### Control of band gap in WSe2 (single layer) by biaxial strain in its plane

We determine the biaxial strain in its plane at which the band gap of WSe2 (single layer) reaches 1.213 eV to within 0.020 eV, using PBE calculations in VASP. The settings considered here are limited to 0, +1, +2 and +3 %.

The first calculation, at +1 %, gives 1.428 eV. The value so far is above the target. To establish the direction of change, a second run is made at +3 %, returning 1.207 eV. This value meets the target within the tolerance, and no further calculations are required. Interpolating between the calculated points, the target of 1.213 eV itself would be attained at about +2.95 %.